Pressure and the density of CsCu2Br3 (Cmcm)

The target is a density of 5.52 g/cm³ for CsCu2Br3 (Cmcm), within 0.04 g/cm³. To find the pressure that gives it, runs with PBEsol in Quantum ESPRESSO 7.5 were made. Only the following settings are available for the runs: 0, 1, 2 and 3 GPa.

The first run, at 3 GPa, gives 5.65 g/cm³. So far the value is too high. Since pressure raises the density, the next setting lies on the side that corrects this, and 2 GPa gives 5.50 g/cm³. Since the result falls within the tolerance of the target, the search ends.